# Searching films with (100) faces for a target minimum direct gap

To find a crystal with a minimum direct gap of 6.72 eV (tolerance 0.10 eV) among 10 films with (100) faces, we calculated candidates individually with r2SCAN in VASP. For each candidate, the table below lists the mean nearest-neighbour distance from earlier calculations.

```
candidate,crystal structure,film,mean nearest-neighbour distance (Å)
Mg2SeS(100),Pmmn,9.4 Å,2.54
ZrHfS4(100),I-4m2,5.1 Å,2.41
CaLaAlO4(100),I4mm,7.4 Å,2.01
Al2InSb3(100),Imm2,4.4 Å,2.65
ZrBN2Cl(100),I-4m2,7.8 Å,1.73
HfSnO4(100),C2/m,5.3 Å,2.04
Cs2PdI6(100),I4/mmm,8.9 Å,2.97
SiO2(100),P4_12_12,5.0 Å,1.62
KMgBi(100),P4/nmm,4.9 Å,3.05
SnPbTeSe(100),P4/nmm,6.6 Å,2.81
```

Earlier results for films with (100) faces show that those with a larger mean nearest-neighbour distance mostly have a smaller minimum direct gap, and this trend guided the choice of candidates.

With Al2InSb3(100) as the first candidate, the minimum direct gap is 1.71 eV. Next, ZrBN2Cl(100) was chosen for its smaller mean nearest-neighbour distance of 1.73 Å, since the previous value was too low. It yields 2.80 eV. With the value below the target, we turned to SiO2(100), whose mean nearest-neighbour distance is smaller at 1.62 Å, giving 6.67 eV. No other candidates were needed, because this crystal meets the target of 6.72 eV within the tolerance.